Our aim is to find the biaxial strain in the (0001) plane at which Mo4Se3S5 (P3m1) has an in-plane stress of 2.65 GPa, within 0.60 GPa. To this end we carry out a series of PBE+D3(BJ) calculations in VASP. In answering this, we are restricted to the settings at which a run can be made, namely -2.4, -1.2, +1.2 and +2.4 %.

We begin at -2.4 %, where the calculation yields -6.77 GPa. So far the result is too low. Physics tells us that more stretching needs more tensile stress, and following that hint we move to -1.2 %, where the value comes out at -3.24 GPa. If we draw a straight line through the last two results, it meets the target at roughly +0.8 %. We therefore run at +1.2 %, the closest setting available, and obtain 2.97 GPa. The result therefore lies close enough to the target of 2.65 GPa, and we stop after three runs.

To summarise the procedure, the table lists every run described so far, in the sequence in which it was performed.

\begin{tabular}{lr}
\hline
strain (\%) & in-plane stress (GPa) \\
\hline
-2.4 & -6.77 \\
-1.2 & -3.24 \\
1.2 & 2.97 \\
\hline
\end{tabular}